The aim is to find the share of Ti replaced by Hf at which Ti3VO8 (C2/m) has a longitudinal speed of sound of 9.11 km/s, to within 0.10 km/s. Calculations use PET-OMat-S in UPET. The choice of setting is limited to 0, 33.3, 66.7 and 100 %.

The first run, at 100 %, gives 6.49 km/s. The first run used a setting at one end of the range. Its result was too low. Only settings on one side remain, so the next run uses 66.7 %. It gives 7.01 km/s. The step helped but was not enough. A run further on, at 33.3 %, gives 7.85 km/s. The direction was right, the step too short. We continue to 0 % and get 9.04 km/s. The target is met within the tolerance, and the search is complete.